**Finding a reflectance at 589 nm match among crystals of space group P-3m1**

Target: reflectance at 589 nm of 21 %, tolerance 1 %, among 9 crystals of space group P-3m1. Reflectance at 589 nm is computed per candidate, using PBEsol in VASP.

Band gap of the candidates, from earlier calculations:

| candidate | band gap (eV) |
|---|---|
| Ba3P2S8 | 1.76 |
| LaLuAl2O6 | 3.23 |
| LaScAl2O6 | 3.54 |
| BaHfP2O8 | 4.46 |
| BaHfAs2O8 | 3.70 |
| BaHfSb2O8 | 2.37 |
| ZnCdC2N4 | 2.13 |
| BaHfN2O8 | 3.11 |
| LaAl2BiO6 | 2.12 |

Guide for the selection: in earlier results for crystals of space group P-3m1, band gaps and reflectances at 589 nm mostly move in opposite directions.

1. The first crystal calculated is LaAl2BiO6, with a reflectance at 589 nm of 16 %.
2. The result is below target, so Ba3P2S8, with a smaller band gap of 1.76 eV, is next. It gives 22 %.

The result is close enough to 21 %, so this crystal is the one. Search finished.